Among 15 crystals of space group P6_3mc, we searched for one with a density of 4.09 g/cm³ to within 0.20 g/cm³. Each candidate was calculated in turn with r2SCAN as implemented in the unnamed code. The candidates and their known mean atomic mass are listed below.

```
candidate  mean atomic mass (u)
TiSiO4                    23.32
TaGaGe2                   98.98
CaInAsO                   61.45
TaSiC2                    58.26
ScCdGe                    76.67
AlGaInSb3                 96.13
Al2GaN3                   27.62
Zn2HgTe3                 119.02
ZrC                       51.62
ZnS                       48.72
CdS                       72.23
CrAlMoC                   46.73
H4NF                       6.17
NaMgP                     26.09
ZrNiGe                    74.18
```

The search is guided by a trend seen in earlier results for crystals of space group P6_3mc. In these, a higher mean atomic mass is mostly accompanied by a higher density.

We started with ZrNiGe, which gave 7.76 g/cm³.

Since the value was above the target, we chose a crystal with a lower mean atomic mass. The choice was TiSiO4, at 23.32 u, which gave 1.89 g/cm³.

A linear estimate based on the last two results points to a mean atomic mass of about 42.38 u. The next candidate was therefore CrAlMoC, at 46.73 u, which gave 6.42 g/cm³.

A linear estimate from the last two results places the target near a mean atomic mass of 34.69 u. The closest remaining candidate is Al2GaN3 (27.62 u), which gave 4.27 g/cm³.

It is therefore the crystal that was looked for. The search required four runs.